### The minimum direct gap across crystals of two elements: finding a match

Here the question is which crystal among 10 crystals of two elements reaches a minimum direct gap of 5.37 eV, within 0.20 eV. We calculate the minimum direct gap candidate by candidate with r2SCAN+rVV10 in VASP 6.6.1. Before these calculations, all structures were relaxed with a different method, rev-vdW-DF2. The following table shows the known mean atomic mass of all candidates.

| candidate | structure | mean atomic mass (u) |
|---|---|---|
| ZnCl2 | R-3m | 45 |
| GeS | Pnma | 52 |
| GeTe | rock salt | 100 |
| SnSe | Cmcm | 99 |
| MoO3 | P2_1/m | 36 |
| MgCl2 | R-3m | 32 |
| SnC | P6_3/mmc | 65 |
| BN | R3m | 12 |
| PbSe | Cmcm | 143 |
| CdSe | Cmcm | 96 |

We can guide the search with a trend seen in earlier results for crystals of two elements: where the mean atomic mass is higher, the minimum direct gap is mostly smaller. We start with SnSe, whose minimum direct gap comes out as 0.53 eV. The result lies below the target. Following the rule of thumb, we pick a crystal whose mean atomic mass is lower, namely BN (12 u), and obtain 5.35 eV. This matches the target of 5.37 eV, so the search stops after two runs.